Using PET-OMAD-S in UPET, I look for the biaxial strain in the (001) plane at which CdCu2SnSe4 (I-42m) reaches a volume per atom of 23.688 Å³, within 0.030 Å³. The settings I can compute are limited to -2.4, -1.6, -0.8 and 0 %.

The first run, at 0 %, gives 23.985 Å³. So far the result is too high. Because stretching a crystal usually gives it more volume, the next run used −0.8 %. It gives 23.870 Å³.

The linear estimate from the last two runs is about −2.07 %. I run the closest setting, −2.4 %, and get 23.611 Å³. A straight line through the last two runs reaches the target at about −1.92 %. The nearest available setting is −1.6 %, which gives 23.744 Å³. The search ends without a match. Results for −2.4 % and −1.6 %, adjacent settings, fall on either side of 23.688 Å³, and both are outside the tolerance. −1.6 % comes closest at 23.744 Å³. Interpolating linearly between them, I estimate the target setting at about −1.94 %.